This search determined the pressure at which the mean nearest-neighbour distance of InAgMo2O8 (I-4) equalled 1.881 Å within 0.001 Å, using PBE in VASP 6.6.1. The available settings were limited to 0, 5, 10, 15 and 20 GPa, and no runs were made at other values.

The first run, at 0 GPa, gave 1.897 Å. The value so far was too high. Since pressure usually brings the atoms closer together, the next run used 5 GPa, which gave 1.888 Å. The straight line through the two most recent results crossed the target near 8.9 GPa. At 10 GPa, the nearest available setting, the result was 1.881 Å. With this value inside the tolerance, the search was complete after three runs.